The task is to find the share of Ge replaced by Si that brings the density of Ge3SnO8 (C2/m) to 5.055 g/cm³, within 0.060 g/cm³. Each run is a calculation with SevenNet-0 in SevenNet 0.13.0. The calculations are limited to the settings 0, 33.3, 66.7 and 100 %.

We begin at 0 %. The result is 6.172 g/cm³. The first setting lies at the end of the range. Its value is too high. So the search continues on the one side that is left, with 66.7 %. This gives 5.481 g/cm³.

The direction is correct. The step was too small, so we try 100 %. This gives 5.050 g/cm³. This is within the tolerance. The search ends here. Interpolation between the calculated points gives about 99.6 % for exactly 5.055 g/cm³.